Tuning the band gap of MoSeS (single layer) by biaxial strain in its plane

For MoSeS (single layer), the band gap should reach 1.62 eV, give or take 0.03 eV. The setting varied is the biaxial strain in its plane, and each run uses HSE06@PBE in GPAW 26.7.0. Each crystal structure had first been relaxed with r2SCAN, and these calculations build on that. Runs are available only at the following settings: 0, +1, +2 and +3 %.

The first calculation is done at +3 % and comes out at 1.41 eV. Since the first value, taken at one end of the available settings, was too low, the remaining candidates all lie on a single side. Next comes +1 %, and it gives 1.85 eV.

Drawing a straight line through the last two results puts the target near +2.0 %. The closest setting on offer is +2 %, and it gives 1.62 eV. The result lies within the tolerance, and the search is finished.

Here is the full list of runs, kept in the order in which they were made.

| strain (%) | band gap (eV) |
|---|---|
| 3 | 1.41 |
| 1 | 1.85 |
| 2 | 1.62 |